## A change in volume per atom to order: picking from strontium-doped crystals

Which of 15 strontium-doped crystals has a change in volume per atom of 3.3 %, within 0.2 %? To find out, the change in volume per atom is calculated with PBEsol in the unnamed plane-wave code, one candidate at a time.

Each candidate's distance to the site's neighbours has been calculated before. The values are as follows.

| candidate | crystal structure | defect | mean distance to neighbours (Å) |
|---|---|---|---|
| Ba2ZrTiO6 | Amm2 | Sr-doped, cell of 40 atoms | 2.8748 |
| YP5 | P2_1/m | Sr-doped, cell of 36 atoms | 3.0774 |
| Cs2SeBr6 | Fm-3m | Sr-doped, cell of 36 atoms | 3.6095 |
| CdTe | zinc blende | Sr-doped, cell of 32 atoms | 3.1317 |
| Y3Sc2InN6 | P3m1 | Sr-doped, cell of 36 atoms | 2.5086 |
| K4BrCl3 | R-3m | Sr-doped, +1% biaxial strain in the (0001) plane, cell of 32 atoms | 2.9228 |
| Th3Y | Cu3Au type | Sr-doped, cell of 32 atoms | 3.5945 |
| BaPtSi3 | I4mm | Sr-doped, cell of 25 atoms | 3.3159 |
| MoP | WC type | Sr-doped, cell of 36 atoms | 2.6219 |
| YTaO4 | P2/c | Sr-doped, cell of 24 atoms | 2.4893 |
| LaSi2 | I4_1/amd | Sr-doped, cell of 30 atoms | 3.2228 |
| PbTiO3 | P4mm | Sr-doped, cell of 40 atoms | 2.3688 |
| Ba2LaNbO6 | C2/m | Sr-doped, cell of 40 atoms | 2.4225 |
| LaYO3 | R32 | Sr-doped, cell of 30 atoms | 2.5156 |
| Ba2ZrO4 | I4/mmm | Sr-doped, cell of 35 atoms | 2.8071 |

Within strontium-doped crystals, earlier results link a larger distance to the site's neighbours to a smaller change in volume per atom in most cases. That link steers the choice.

First up is Sr-doped LaYO3, which gives 1.7 %.

Since the result is too low, the search turns to Sr-doped PbTiO3, whose distance to the site's neighbours is smaller at 2.3688 Å. Its result is 9.2 %.

A straight line through the last two results puts the target at a distance to the site's neighbours of about 2.4843 Å. Of the crystals left, Sr-doped YTaO4 comes nearest, at 2.4893 Å, and gives 3.2 %.

That is close enough to the target to end the search, after three runs, with this crystal.